Using LDA in VASP, runs on Al2AsP (R3m) are made at several values of thickness of a film with (11-20) faces until the band gap comes to 0.28 eV, within 0.03 eV. The crystal structures were relaxed beforehand with PBEsol. It should be recorded that runs were possible at 5.9, 9.9, 13.8 and 17.7 Å and at no other settings.

The series began at 9.9 Å, with a result of 0.78 eV. As the value is too high and the direction is not yet known, a second point was calculated at 13.8 Å. The result was 0.82 eV.

Since the previous step led away from the target, 5.9 Å was tried on the other side. The result was 0.27 eV. The run at 5.9 Å gives 0.27 eV, which satisfies the target. This concludes the search, which required three runs.